## Which strain along [001] under uniaxial stress puts the uniaxial stress of Ni2Pd3PtSi3 (Amm2) where we want it

To find the strain along [001] under uniaxial stress that brings the uniaxial stress of Ni2Pd3PtSi3 (Amm2) to -3.317 GPa (within 0.300 GPa), I ran a series of PET-OMAD-S calculations with UPET 0.3.1. The choice is limited to -2, -1, +1 and +2 %, so any answer has to be one of those.

At +1 % the result is 1.256 GPa. The value so far is too high. Since more stretching needs more tensile stress, the next setting to try is -1 %, and that gives -1.638 GPa. A linear estimate from the last two runs says about -2.2 %. So the next run is at -2 %, the nearest available, giving -3.222 GPa. The result is within the tolerance around the target, which ends the search after three runs.

To keep things easy to follow, all runs are collected below in the order they were done.

| strain (%) | uniaxial stress (GPa) |
|---|---|
| 1 | 1.256 |
| -1 | -1.638 |
| -2 | -3.222 |